# Share of Nb replaced by V and the lattice parameter c of TaNbN2 (P31m)

Target: a lattice parameter c of 5.60 Å ± 0.01 Å for TaNbN2 (P31m). Setting varied: share of Nb replaced by V. Method: PBE in Quantum ESPRESSO 7.5. Runs are available only at 0, 33.3, 66.7 and 100 %.

We begin at 33.3 % and obtain 5.81 Å. The result is above the target. To learn the direction, a run at 100 % follows, which gives 5.60 Å. The value falls inside the tolerance, and the search ends here.